### Picking from crystals of space group Fm-3m a crystal with the right maximum zone-centre phonon frequency without LO shift

Among 16 crystals of space group Fm-3m, the aim was to find one whose maximum zone-centre phonon frequency without LO shift is 771 cm⁻¹, give or take 20 cm⁻¹. Each candidate was calculated in turn with SevenNet-0, using SevenNet 0.13.0. For each candidate, the bulk modulus is known from earlier work, and I've listed it below.

| candidate | bulk modulus (GPa) |
|---|---|
| HfNbCl6 | 36 |
| Sr2InPO6 | 156 |
| KSbF6 | 7 |
| Ba2ZrTaO6 | 151 |
| SrNbRu2O6 | 192 |
| Ca6SnO8 | 97 |
| BaCaHf2O6 | 166 |
| K2CoAgF6 | 42 |
| Cs2LiLaF6 | 33 |
| TiSnPb2O6 | 165 |
| NaLaTi2O6 | 176 |
| CaTi2SnO6 | 174 |
| La2AlRuO6 | 197 |
| SrHf2PbO6 | 167 |
| Ba2TiPbO6 | 113 |
| Cs2LiLaI6 | 13 |

Past results for crystals of space group Fm-3m show the bulk modulus and maximum zone-centre phonon frequency without LO shift rising together for the most part, with a higher bulk modulus generally meaning a higher maximum zone-centre phonon frequency without LO shift. That shaped the order of the search.

For Cs2LiLaF6, the first candidate, the maximum zone-centre phonon frequency without LO shift came out as 427 cm⁻¹. Since the result is below the target, I picked Ba2ZrTaO6, whose bulk modulus is higher, at 151 GPa. It came out at 637 cm⁻¹. Being below the target, this pointed towards a higher bulk modulus, so I took La2AlRuO6 next, with a bulk modulus of 197 GPa, and got 774 cm⁻¹. With 774 cm⁻¹, La2AlRuO6 is within range of 771 cm⁻¹, which ended the search after three runs.